Which of 11 crystals that contain bismuth has an effective hole mass of 1.22 mₑ within 0.07 mₑ? To answer this, candidates were calculated one after another using PBE as implemented in FLEUR. The atomic positions and cell parameters used were those obtained from a previous PBEsol relaxation.

The minimum direct gap of each candidate, as known from earlier calculations, is listed in the table below.

| candidate | minimum direct gap (eV) |
|---|---|
| TlBiI4 (Cmmm) | 1.0 |
| Ba3Bi2O6 (I4/mmm) | 1.0 |
| ScAlBi2O6 (R-3) | 2.7 |
| CaMg2Bi2 (P-3m1) | 0.6 |
| Li2NbBiO6 (R-3) | 1.8 |
| ZrCoBi (half-Heusler) | 1.7 |
| LiTl2BiCl6 (P4/mmm) | 1.6 |
| CaMg2BiP (P3m1) | 0.7 |
| Rb2KBiF6 (Fm-3m) | 4.8 |
| AlBiO3 (R3m) | 3.0 |
| LiBiO3 (R-3) | 1.5 |

For crystals that contain bismuth, earlier calculations indicate that the effective hole mass is mostly larger where the minimum direct gap is larger. This relation informed the order in which candidates were examined.

1. Starting with Rb2KBiF6, the calculated effective hole mass is 1.97 mₑ.
2. Being above the target, this result points to a smaller minimum direct gap. AlBiO3, with 3.0 eV, was therefore calculated next and gives 1.27 mₑ.

The search thus ends with this crystal, whose value agrees with the target of 1.22 mₑ within the tolerance.